This section locates, by PBE+D3 calculations in CP2K, the biaxial strain in the (0001) plane for which the mean nearest-neighbour distance of Ga3Sb2As (P3m1) equals 2.586 Å within 0.002 Å. Calculations are available only at 0, +1, +2 and +3 %.

We begin at 0 %, which gives 2.582 Å. The value so far is too low. Since stretching a crystal usually moves its atoms apart, the next run used +2 %, which gave 2.602 Å.

The target falls between the values at 0 % and +2 %. A run at the intermediate setting +1 % gives 2.591 Å. Between 0 % and +1 %, two adjacent settings, the result passes through 2.586 Å without either run falling within the tolerance. The search thus ends without a match. The nearest result, 2.582 Å, belongs to 0 %, and interpolation places the target at about +0.4 %.